Target maximum gap near the Fermi level of SiO2 (rutile) and the corresponding share of Si replaced by Se

The question is at which share of Si replaced by Se the maximum gap near the Fermi level of SiO2 (rutile) comes to 2.96 eV, within 0.20 eV. It was answered by calculations with PBEsol using the unnamed plane-wave code. No settings other than 0, 6.25, 12.5 and 25 % can be used in the calculations.

A first run was made at 25 % and gave 2.14 eV. With the first run placed at the end of the range and its value found to be too low, the settings on one side were excluded. The calculation at 12.5 % followed and gave 3.09 eV.

This result is within the tolerance, so the search was concluded. By interpolation between the runs, a value of exactly 2.96 eV would be reached at about 14.21 %.